### Finding the biaxial strain in the (0001) plane that gives Ta3Nb2C5 (R-3m) the wanted strain normal to the plane

For Ta3Nb2C5 (R-3m), we want the biaxial strain in the (0001) plane at which its strain normal to the plane equals -0.3 % within 0.1 %. Runs with r2SCAN in VASP settle this. Only the settings -1, -0.5, +0.5 and +1 % were available for the calculations.

The search begins at -1 %, with a result of 0.7 %.

The value so far is too high. Since a crystal that is stretched in a plane usually gets thinner across it, the next setting should lie on the side that corrects this, so we try +0.5 %, which gives -0.3 %. With this result inside the tolerance, we can stop the search.